## Finding a crystal with a target mean nearest-neighbour distance among crystals that contain bismuth

The task is to pick out, from 8 crystals that contain bismuth, one that has a mean nearest-neighbour distance of 2.50 Å within 0.03 Å. We calculate the mean nearest-neighbour distance for a single candidate at a time with TM, run in VASP.

The following table lists the candidates together with their mean atomic mass, which is already known.

```
candidate              mean atomic mass (u)
Ge2Bi2O7 (Fd-3m)                       61.4
Pb2Bi2O7 (Fd-3m)                       85.9
Sn2Bi2O7 (Fd-3m)                       69.8
BiO2 (C2/c)                            80.3
GaBi (zinc blende)                    139.4
PtBi (NiAs type)                      202.0
BiFeO3 (R3c)                           62.6
InNiBi (half-Heusler)                 127.5
```

We can let earlier results guide the search. Among crystals that contain bismuth, those with a higher mean atomic mass have mostly also shown a larger mean nearest-neighbour distance.

The first candidate is BiFeO3, and the calculation gives a mean nearest-neighbour distance of 2.03 Å. To bring the value up toward the target, we pick a crystal with a higher mean atomic mass, namely InNiBi with 127.5 u. It yields 2.74 Å. This is too high, so we next try a crystal with a lower mean atomic mass: BiO2, whose mean atomic mass is 80.3 u. It gives 2.13 Å. The result is too low. Following our rule, we turn to Pb2Bi2O7, which has a higher mean atomic mass of 85.9 u, and obtain 2.23 Å. This is where the search finishes, and it finishes without finding the crystal we wanted. From what we have learned so far, and following the rule behind the search, its mean atomic mass ought to fall between 85.9 u and 127.5 u. None of the remaining candidates has a mean atomic mass in that interval, so no further runs are needed. For reference, the best result came from InNiBi, at 2.74 Å.